The task is to find which of 14 crystals of space group C2/m has a net spin moment per atom of 0.943 μB, to within 0.050 μB. We work through the candidates one by one. The calculations use PBE in VASP. Earlier calculations give the density of states near the Fermi level for each candidate. They are listed in the table below.

\begin{tabular}{lr}
\hline
candidate & DOS within 0.2 eV of the Fermi level (states/eV per atom) \\
\hline
Fe3CoPt4 & 0.644 \\
Sr2HfRuO6 & 0.282 \\
Al2FeRuO6 & 0.583 \\
MnFeB8 & 0.129 \\
Hf4CoCu & 0.769 \\
Ni4Pt3 & 1.571 \\
NaCoO2 & 0.579 \\
Co2NiPdPt2 & 1.095 \\
CrGa8W & 0.361 \\
Cr2AuRuO4 & 0.507 \\
Fe4NiPtIr2 & 1.054 \\
NiPd & 1.551 \\
Ca2ZrRuO6 & 0.309 \\
Co2Rh & 1.372 \\
\hline
\end{tabular}

Among crystals of space group C2/m, a higher density of states near the Fermi level mostly goes with a larger net spin moment per atom. This is known from earlier results. It guided my choice. The search begins with Fe3CoPt4. Its net spin moment per atom is 1.544 μB. That value is too high. We move to a lower density of states near the Fermi level and take MnFeB8, whose density of states near the Fermi level is 0.129 states/eV per atom. The result is 0.049 μB. We draw a straight line through the last two results. It meets the target at a density of states near the Fermi level of about 0.437 states/eV per atom. The nearest remaining crystal is Cr2AuRuO4 (0.507 states/eV per atom). Its result is 0.926 μB. The value is close enough to 0.943 μB. This crystal is the answer.